To find a crystal with a shear modulus of 48 GPa, within 3 GPa, among 9 crystals of three elements, the candidates are calculated successively with PET-OMAD-S in UPET. The candidates, together with their volumes per atom from earlier calculations, are listed below.

| candidate | structure | volume per atom (Å³) |
|---|---|---|
| CdHg5Te6 | P31m | 34.55 |
| LuZnSn | half-Heusler | 22.45 |
| Ta3Al2W3 | R32 | 16.08 |
| Ga2CdTe4 | I-4 | 31.31 |
| GaInSb2 | R-3m | 25.22 |
| ZrInCu2 | Heusler | 15.95 |
| B2SbAs | P-4m2 | 15.64 |
| HfV3C4 | Pm-3m | 9.70 |
| NaCoO2 | R-3m | 9.30 |

Previous results for crystals of three elements indicate that the shear modulus is mostly lower where the volume per atom is larger. This relation informs the selection.

The first calculation, for CdHg5Te6, gives a shear modulus of 11 GPa. Since the value falls short of the target, the next candidate should have a smaller volume per atom. The choice falls on GaInSb2 (25.22 Å³), which gives 16 GPa. To raise the result, the search moves to a smaller volume per atom, selecting LuZnSn (22.45 Å³). The value obtained is 16 GPa. The result lies below the target. A candidate with a smaller volume per atom is therefore selected, namely ZrInCu2, at 15.95 Å³, and its calculation yields 47 GPa. Accordingly, this is the crystal that was looked for, and no further candidates need be examined.